The workflow varies the pressure for RbIn6Ag4 (P-6m2). It stops when the calculated volume per atom is within 0.200 Å³ of 23.021 Å³. All runs use PBEsol in VASP. The available settings are limited to 0, 2, 4 and 8 GPa.

The starting setting is 0 GPa. The calculated value there is 23.500 Å³. The value so far is too high. Since pressure lowers the volume per atom, the next setting is taken from the side this points to. That setting is 4 GPa. It gives 22.068 Å³. A linear estimate from the last two runs puts the target near 1.3 GPa. The closest setting that can be used is 2 GPa. It gives 22.713 Å³. The results for the neighbouring settings 0 GPa and 2 GPa enclose the target of 23.021 Å³. Both lie outside the tolerance. The workflow reports 2 GPa as the closest, with 22.713 Å³. A straight line through the two results crosses the target at about 1.2 GPa.